Finding the biaxial strain in the (001) plane that gives PtRu5 (Pmmn) a chosen mean nearest-neighbour distance

For PtRu5 (Pmmn), the mean nearest-neighbour distance depends on the biaxial strain in the (001) plane. The search seeks a mean nearest-neighbour distance of 2.659 Å, within 0.001 Å. The calculations use MACE 0.3.16 with MACE-MPA-0. The possible settings are -0.75, 0, +0.75 and +1.5 %. Values between them were not calculated.

The first run, at −0.75 %, gives 2.633 Å. The result so far was too low. Since stretching a crystal usually moves its atoms apart, the next run used +0.75 %. It gave 2.654 Å.

The last run came closer without reaching the target. The search continues to +1.5 %. This yields 2.659 Å. This is close enough to the target. The search took three runs in all.